In this exercise, we look for the biaxial strain in the (001) plane at which PbSe (rock salt) has a strain normal to the plane of 0.15 %, to within 0.04 %. The calculations use PET-OMat-S in UPET 0.3.1. The settings you can choose from are -1.6, -0.8, +0.8 and +1.6 %, and nothing in between can be run.

The first run, at +1.6 %, gives -0.37 %. The current value is too low. We know that a crystal that is stretched in a plane usually gets thinner across it. That points to +0.8 % as the next setting, and it gives -0.17 %. From a straight line through the last two points, the target should lie near -0.48 %. The closest setting we can use is -0.8 %, and there the result is 0.16 %. The result is within the tolerance, and the search is finished after three runs.